Finding the biaxial strain in the (0001) plane that gives SnS2 (CdI2 type) its wanted volume per atom

This search targets a volume per atom of 22.32 Å³, within 0.02 Å³, for SnS2 (CdI2 type). The variable is the biaxial strain in the (0001) plane, and PBE+D3(BJ) calculations in GPAW supply each value. We restrict the runs to -1, -0.5, 0, +0.5 and +1 %, and no intermediate settings are computed.

At +0.5 %, the first calculation yields 22.55 Å³. The search now has a value that is too high. Because stretching a crystal usually gives it more volume, it turns to −0.5 %, and this run produces 22.31 Å³. The value now falls within the tolerance, which ends the search after two runs.